Task: among 8 crystals that contain rhodium, find one with a volume per atom of 17.1 Å³ (tolerance 0.2 Å³). Method: rVV10, in the unnamed plane-wave code, one candidate per run.

Each candidate, with its mean atomic mass, which is already known:

```
candidate   structure  mean atomic mass (u)
ScRh        CsCl type                 73.93
Zr2AlRh4Pb       R-3m                103.53
Al4RhRu3       P4/mmm                 64.26
Zr2AlRh4As       R-3m                 87.00
Zr2AlRh4Sb       R-3m                 92.85
Zr2AlRh4Bi       R-3m                103.76
RhTe2       CdI2 type                119.37
Al4RhRu3        Im-3m                 64.26
```

The choice is guided by earlier results for crystals that contain rhodium, in which those with a higher mean atomic mass mostly also have a larger volume per atom.

First, Al4RhRu3 (P4/mmm). Result: 13.7 Å³. Too low, so a crystal with a higher mean atomic mass is next: Zr2AlRh4As, with mean atomic mass 87.00 u. It gives 16.5 Å³. A straight line through the last two results puts the target at a mean atomic mass of about 91.87 u. Nearest among those left: Zr2AlRh4Sb (92.85 u), which gives 17.2 Å³. This meets the target of 17.1 Å³, so the search ends with this crystal.